Which of these 13 films with (0001) faces reaches a work function of 3.877 eV (within 0.060 eV)? We check one candidate after another with PBE calculations in VASP.

The table below lists the mean nearest-neighbour distance for each candidate, as found in earlier calculations.

| candidate | crystal structure | film | mean nearest-neighbour distance (Å) |
|---|---|---|---|
| PtRu(0001) | – | 9 Å, Pt at the surface | 2.6332 |
| HfSn2(0001) | – | 13 Å, Sn at the surface | 2.9762 |
| Cu(0001) | hcp | 14.9 Å | 2.5592 |
| MgAl2(0001) | CdI2 type | 7.2 Å | 2.9839 |
| Al3Pd2(0001) | P-3m1 | 5.2 Å | 2.5705 |
| Co5Pd2(0001) | – | 14 Å, Pd at the surface | 2.4663 |
| MgCd3(0001) | P6_3/mmc | 12.6 Å | 3.1486 |
| Zn(0001) | hcp | 9.9 Å | 2.6325 |
| Mn3Ge(0001) | P6_3/mmc | 8.3 Å | 2.5097 |
| In(0001) | P6_3/mmc | 8.3 Å | 3.3508 |
| NiRe3(0001) | P6_3/mmc | 8.7 Å | 2.5905 |
| TiAg(0001) | – | 9 Å, Ag at the surface | 2.8200 |
| LaSc2(0001) | – | 9 Å, Sc at the surface | 3.4357 |

The choice is guided by a trend seen in earlier results for films with (0001) faces: the ones with a larger mean nearest-neighbour distance mostly have a smaller work function.

The first candidate is MgCd3(0001), and its work function comes out as 3.986 eV.

To bring the value down, we choose a crystal with a larger mean nearest-neighbour distance, namely In(0001) (3.3508 Å). The result is 3.918 eV.

This crystal meets the target of 3.877 eV within the tolerance, and the search ends.